### Searching crystals that contain phosphorus for a wanted estimated Vickers hardness

Our task is to find, among 13 crystals that contain phosphorus, a crystal whose estimated Vickers hardness is 6.3 GPa, within 0.2 GPa. We use MACE-MPA-0 in MACE 0.3.16 and calculate one candidate after another. The table below lists the formation energy for each candidate, taken from earlier calculations.

```json
[
  {"candidate": "BP (zinc blende)", "formation energy (eV/atom)": -0.4149},
  {"candidate": "Al3Ga2InP6 (P31m)", "formation energy (eV/atom)": -0.4819},
  {"candidate": "In5As2P3 (I-4m2)", "formation energy (eV/atom)": -0.2377},
  {"candidate": "Al4AsP3 (Cm)", "formation energy (eV/atom)": -0.5953},
  {"candidate": "Al8As7P (Cm)", "formation energy (eV/atom)": -0.5028},
  {"candidate": "Al4SbAs2P (I-4)", "formation energy (eV/atom)": -0.4132},
  {"candidate": "Al3GaP2N2 (Pm)", "formation energy (eV/atom)": -0.6631},
  {"candidate": "Al2In3As3P2 (R3m)", "formation energy (eV/atom)": -0.3250},
  {"candidate": "GaBP2 (P-4m2)", "formation energy (eV/atom)": -0.1801},
  {"candidate": "Al2Ga4As5P (P3m1)", "formation energy (eV/atom)": -0.4088},
  {"candidate": "Ga3P2N (Cmc2_1)", "formation energy (eV/atom)": -0.3223},
  {"candidate": "Al4Sb3P (P-43m)", "formation energy (eV/atom)": -0.2364},
  {"candidate": "Al2In4Sb3P3 (P3m1)", "formation energy (eV/atom)": -0.1763}
]
```

Earlier results for crystals that contain phosphorus show that those with a higher formation energy mostly have a lower estimated Vickers hardness. We use this to guide our choice.

1. The first candidate is Al4Sb3P, which gives 4.4 GPa.
2. To bring the value up, we go to a crystal with a lower formation energy: Al2In3As3P2, at -0.3250 eV/atom. This gives 4.0 GPa.
3. The value for Al2In3As3P2 went the wrong way, even though its formation energy suggested otherwise. So the formation energy is not all that counts, and we continue. Since the result is too low, the next candidate should have a lower formation energy. We take Al3Ga2InP6 (-0.4819 eV/atom) and get 6.3 GPa.

This crystal matches the target of 6.3 GPa, so we are done after three runs.